Which share of P replaced by As brings the lattice parameter c of TaP (I4_1md) to 11.36 Å, within 0.02 Å? PET-OMAD-S calculations in UPET 0.3.1 give the answer. Runs are possible only at 0, 25, 50, 75 and 100 %.

Starting at 50 % gives 11.45 Å.

The result is too high. To find the direction, a second run is made at 75 %, which gives 11.52 Å.

Drawing a straight line through the last two results puts the target near 18 %. The closest available setting is 25 %, which gives 11.37 Å.

This is within tolerance of the target, so the search ends.